### Tuning the mean nearest-neighbour distance of SrCu2O2 (I4_1/amd) by biaxial strain in the (100) plane

At which biaxial strain in the (100) plane does the mean nearest-neighbour distance of SrCu2O2 (I4_1/amd) come to 1.976 Å, to within 0.002 Å? Calculations with r2SCAN in VASP 6.6.1 are used to find out. Only the settings -1.5, 0, +1.5 and +3 % can be run.

Run 1 at 0 % gives 1.964 Å. The current result is too low. Since stretching a crystal usually moves its atoms apart, the next run uses +3 %, on the side this indicates. It gives 1.987 Å. The linear estimate is +1.6 %. The next run is therefore at +1.5 %, and it gives 1.976 Å. The result is within the tolerance, so no further runs are needed. Total: three runs.